Which of 9 crystals with the Heusler structure has a Fermi velocity of 6.0 ×10⁵ m/s, within 0.3 ×10⁵ m/s? We calculate the Fermi velocity for one candidate at a time with PBEsol in GPAW 26.7.0.

Earlier calculations give the volume per atom of each candidate, as listed below.

| candidate | volume per atom (Å³) |
|---|---|
| Li2AgSn | 16.63 |
| LiPt2Ge | 13.67 |
| ZnNi2Ge | 11.73 |
| LuMgHg2 | 21.36 |
| Ti2AlMo | 15.55 |
| Li2CdSi | 15.43 |
| Co2WSi | 11.87 |
| ZnAg2Sn | 18.19 |
| LiPd2Ge | 13.49 |

Earlier results for crystals with the Heusler structure show that those with a larger volume per atom mostly have a higher Fermi velocity. This guides the choice of the next candidate.

The search begins with Li2AgSn. Its Fermi velocity comes out at 10.8 ×10⁵ m/s.

Since the value is too high, the next choice is Co2WSi, with a smaller volume per atom of 11.87 Å³. The calculation returns 2.0 ×10⁵ m/s.

A straight line through the last two results puts the target at a volume per atom of about 14.03 Å³. Of the remaining candidates, LiPt2Ge comes nearest (13.67 Å³) and gives 5.9 ×10⁵ m/s.

This crystal is the one the search looks for, so the search ends here.